# Screening crystals that contain silver for a target density

The target is a density of 9.73 g/cm³, within 0.20 g/cm³, among 9 crystals that contain silver. The density is obtained for one candidate at a time from PBEsol calculations in SIESTA 5.4.2. The table below lists the candidates together with their mean atomic masses, which are already known.

| candidate | structure | mean atomic mass (u) |
|---|---|---|
| Ag3Pd3Sn2 | P-6m2 | 110.0 |
| GaNi2Cu2Ag3 | Pmmm | 79.7 |
| CuAg2 | I4/mmm | 93.1 |
| LuAgSe2 | P2_12_12_1 | 110.2 |
| Li2AgGe | F-43m | 48.6 |
| NaAgF3 | cubic perovskite | 37.6 |
| NiCu2Ag | I-4m2 | 73.4 |
| TaNbAgMo3 | Cmm2 | 111.6 |
| ScAg2 | I4/mmm | 86.9 |

Within crystals that contain silver, earlier results show a higher density mostly accompanying a higher mean atomic mass, which guides the selection. Starting with NaAgF3, the calculation gives a density of 3.94 g/cm³. The result lies below the target. Moving to a higher mean atomic mass, the next candidate is Ag3Pd3Sn2, at 110.0 u, and it gives 10.78 g/cm³. A straight line through the last two results puts the target at a mean atomic mass of about 98.9 u. Of those left, CuAg2 comes nearest (93.1 u), and it gives 10.26 g/cm³. A straight line through the last two results puts the target at a mean atomic mass of about 75.9 u. NiCu2Ag comes nearest among those left, at 73.4 u. It gives 9.79 g/cm³. This crystal is the one looked for, and no further candidates need to be examined.